**Search among crystals of space group Cm for a target band gap**

Which of 12 crystals of space group Cm has a band gap of 0.407 eV, within 0.100 eV? The band gap is calculated with revPBE in Quantum ESPRESSO, one candidate at a time. Before these calculations, the structures were relaxed with PBE, which is not the method used here. The following table lists the mean atomic mass of each candidate, which is already known.

\begin{tabular}{lr}
\hline
candidate & mean atomic mass (u) \\
\hline
LuGa3O6 & 48.0 \\
LuAlGa2O6 & 43.7 \\
AlGa7N8 & 39.2 \\
GaIn5Sb5P & 107.0 \\
Ga3InO6 & 42.0 \\
AlGa2InO6 & 37.7 \\
Ti2Pt2SeS7 & 65.8 \\
NbVWO6 & 47.1 \\
Si5SnC6 & 27.6 \\
La2SiGeO7 & 44.6 \\
Ni3Sn3Bi & 105.9 \\
Cd2Pb8Te5S5 & 134.0 \\
\hline
\end{tabular}

For crystals of space group Cm, previous results indicate that the band gap is mostly smaller where the mean atomic mass is higher. Candidates are chosen accordingly.

The first candidate is AlGa2InO6, whose band gap comes out as 2.267 eV.

This is too high, so a crystal with a higher mean atomic mass is taken next: Ti2Pt2SeS7, whose mean atomic mass is 65.8 u. It gives 0.449 eV.

The crystal therefore meets the requirement, and the search stops after two runs.